For SrCuO2 (Cmcm), which biaxial strain in the (001) plane brings the mean nearest-neighbour distance to 2.041 Å, give or take 0.001 Å? We find out by running PBE in Quantum ESPRESSO. In this set of calculations, runs are possible at -1.5, -1, -0.5 and 0 % and nowhere in between.

Starting at 0 %, we obtain 2.050 Å.

So far the result is too high. We know that stretching a crystal usually moves its atoms apart. That points us to -0.5 %, and this run gives 2.041 Å.

That is within the tolerance, so the search ends here after two runs.